Screening of crystals that contain calcium for a set band gap

Here, 11 crystals that contain calcium are candidates, and the task is to find one whose band gap is 4.3 eV, within 0.2 eV. Band gap is calculated for each in turn with r2SCAN in the unnamed plane-wave code.

Each candidate's formation energy, known from earlier calculations, is given in the following table.

```
candidate             formation energy (eV/atom)
Ca4BiSbO (I4mm)                            −1.80
BaCaZnN2 (Cmcm)                            −0.65
Ca3MgC4N8 (R-3m)                           −0.96
SrCaHf2O6 (P4/mmm)                         −3.55
CaCo2Ge2 (I4/mmm)                          −0.41
Ca2Sc2O5 (Ima2)                            −3.49
Sr2CaMgCu4Sb4 (C2/m)                       −0.66
Ca2Mg4Te5S (C2/m)                          −1.34
CaCuAuSn2 (P2/c)                           −0.42
CaCo2O6 (P-31m)                            −1.43
Sr2CaMgF8 (I4/mmm)                         −4.03
```

Earlier results for crystals that contain calcium show that those with a higher formation energy mostly have a smaller band gap, and this guides the choice. Sr2CaMgCu4Sb4 is the first candidate. Its band gap is 0.0 eV. SrCaHf2O6 follows, as its formation energy of −3.55 eV/atom is lower and the last result was too low. The result is 4.3 eV. With the target of 4.3 eV met within the tolerance, this crystal is the one that was looked for.